### PbO2 (rutile): adjusting pressure to reach a wanted shortest interatomic distance

For PbO2 (rutile), we look for the pressure that brings the shortest interatomic distance to 2.185 Å, allowing a tolerance of 0.002 Å. Each run is a calculation with PBEsol in the unnamed code. It is worth stating the constraint explicitly: the only settings available for runs are -2, -1, 0, 0.3, 0.7, 1.5, 3, 5, 7.5 and 10 GPa.

The first run, at 0 GPa, gives 2.174 Å.
The value so far is too low. Since pressure usually brings the atoms closer together, the next setting should lie on the side this indicates, and so we take −2 GPa, which gives 2.188 Å.
The target lies between the results at −2 GPa and 0 GPa, so we try −1 GPa, which lies between them. It gives 2.184 Å.
This is within the tolerance, and the search is complete after three runs.
Interpolated between the runs, the exact value of 2.185 Å would lie near −1.250 GPa.

The table below lists every run described above, in the order in which they were made.

| pressure (GPa) | shortest distance (Å) |
|---|---|
| 0 | 2.174 |
| −2 | 2.188 |
| −1 | 2.184 |